**Finding the share of Ti replaced by Zr that gives TiSiGe (F222) a target lattice parameter c**

For TiSiGe (F222), the share of Ti replaced by Zr is sought at which the lattice parameter c comes to 8.80 Å (within 0.02 Å). Calculations with PET-OMat-S in UPET 0.3.1 were used for this. Apart from 0, 25, 50, 75 and 100 %, no settings are accessible to the runs.

The first run, at 50 %, gives 8.93 Å. This is too high, and from one run the direction to go is not known, so a second run is made at 100 %. It gives 9.11 Å. A linear estimate from the last two runs puts the target at about 14 %. The closest setting available, 25 %, was used and gives 8.81 Å. That lies within the tolerance, and no further runs were needed.